The task is to find, among 10 crystals that contain cadmium, a crystal whose volume per atom is 11.021 Å³. A deviation of 0.800 Å³ is allowed. The calculations use PBE in VASP 6.6.1, one crystal after another.

For every candidate we already know the mean atomic mass. The table gives it.

```
candidate	mean atomic mass (u)
ZnCdSi2O6 (R3)	33.00
Mg2Cd2TeSe3 (P3m1)	79.74
Li4Zn3CdAs4 (P-43m)	53.00
Na2CdSe2O6 (R-3m)	37.48
ZnCdSi (P-6m2)	68.62
Mg3Cd3Se4S2 (Cm)	65.85
Mg2Cd4SeS5 (P3m1)	61.46
RbCd4As3 (P4/mmm)	94.98
Li2CdSiTe4 (I-4)	83.10
CdCo4CuO8 (F-43m)	38.55
```

For crystals that contain cadmium, earlier results link the two properties: a higher mean atomic mass mostly comes with a larger volume per atom. This tells us which candidate to try.

1. First we calculate Mg2Cd2TeSe3. This gives 30.084 Å³.
2. The result lies above the target. So we turn to Na2CdSe2O6, which has a lower mean atomic mass of 37.48 u. Its value is 15.498 Å³.
3. This is too high. So we pick a crystal with a lower mean atomic mass: ZnCdSi2O6, with 33.00 u. It gives 10.674 Å³.

This is the crystal sought. We found it after three runs.